### Finding the pressure that gives Pr2CuO4 (I4/mmm) a chosen lattice parameter a

The question here is at which pressure the lattice parameter a of Pr2CuO4 (I4/mmm) reaches 3.95 Å, to within 0.01 Å. We answer it with PBE calculations in VASP 6.6.1. Only the settings 0, 2.5, 5, 7.5 and 10 GPa are available for runs.

We start at 0 GPa, which gives 3.97 Å.

As pressure usually shortens the lattice parameters, and the result so far is too high, 2.5 GPa is tried next. It yields 3.95 Å.

That is within the tolerance, and the search is complete.